This section seeks the pressure that brings the minimum direct gap of La2ScInO6 (P2_1/c) to 5.20 eV within 0.02 eV, using a series of r2SCANh calculations in VASP. Prior to these calculations, all structures were relaxed with HSE06. The set of settings at which calculations were possible is limited to 0, 3, 6 and 9 GPa.

A first run is made at 6 GPa, giving 5.47 eV.

As the value is too high and the direction of change is not yet known, a further calculation is performed at 0 GPa. It gives 5.19 eV.

This lies within the tolerance around the target of 5.20 eV, and the search ends after two runs.

The runs, when interpolated, suggest that the value would equal 5.20 eV exactly at about 0.21 GPa.